Finding the pressure that gives Nb (bcc) a chosen volume per atom

We look for the pressure at which the volume per atom of Nb (bcc) reaches 17.306 Å³, within 0.040 Å³, using PBEsol in VASP. We can run at 0, 2, 4 and 6 GPa only.

At 0 GPa, the first result is 17.425 Å³.

The value so far is too high. Since pressure lowers the volume per atom, the next run uses 2 GPa, which gives 17.238 Å³.

Neither 0 GPa nor 2 GPa, which are neighbours among the available settings, gives a result within the tolerance, although 17.306 Å³ lies between the two. Of these, 2 GPa is closer, with 17.238 Å³. A linear estimate places the target near 1.3 GPa.